Target: a mean nearest-neighbour distance of 1.565 Å, within 0.030 Å. Candidates: 8 crystals of space group Imm2. Method: PET-MAD-S 1.6 in UPET 0.3.1, one crystal per run. We already have the mean atomic mass for all candidates, as listed here.

| candidate | mean atomic mass (u) |
|---|---|
| In2MoB2 | 69.44 |
| NaNO2 | 17.25 |
| Cu2GeSe2S | 64.95 |
| P3N5 | 20.37 |
| HfMoP2 | 84.10 |
| Ga2InSbAs2 | 87.64 |
| Pb5Se2S3 | 129.01 |
| Si2GeSnO8 | 31.29 |

In earlier results for crystals of space group Imm2, candidates with a higher mean atomic mass mostly showed a larger mean nearest-neighbour distance. That trend guides the selection here.

The calculation for P3N5, our first candidate, returns 1.662 Å. That is above the target, so the next candidate should have a lower mean atomic mass: NaNO2, whose mean atomic mass is 17.25 u. It gives 1.552 Å. This crystal falls within the tolerance of the target, so the search ends with it.